## Crystals of space group P3m1 with a prescribed Young's modulus

Calculations with PET-OMat-S in UPET, one candidate at a time, are to find which of 12 crystals of space group P3m1 has a Young's modulus of 38 GPa within 9 GPa. The mean nearest-neighbour distance of each candidate, known from earlier calculations, is listed below.

| candidate | mean nearest-neighbour distance (Å) |
|---|---|
| TiNbN2 | 1.9731 |
| Co2NiRu | 2.4858 |
| SiGe4Sn | 2.4926 |
| CuAg2Ru | 2.6849 |
| Al4GaInAs6 | 2.4933 |
| ZnCd2Hg3Te6 | 2.8260 |
| Nb4WCN4 | 2.2129 |
| AlIn2AsP2 | 2.5189 |
| ZnCd3Te2Se2 | 2.6886 |
| Co2Ni2SiGe | 2.3411 |
| AlGa3Sb2As2 | 2.5502 |
| CrRuN2 | 1.8958 |

Since earlier results for crystals of space group P3m1 mostly pair a larger mean nearest-neighbour distance with a lower Young's modulus, the search is steered accordingly. The first candidate is CuAg2Ru, with a Young's modulus of 127 GPa. Too high. Moving to a larger mean nearest-neighbour distance, the next candidate is ZnCd2Hg3Te6 (2.8260 Å), which gives 38 GPa. The crystal sought is thus found, its value meeting the target of 38 GPa within the tolerance.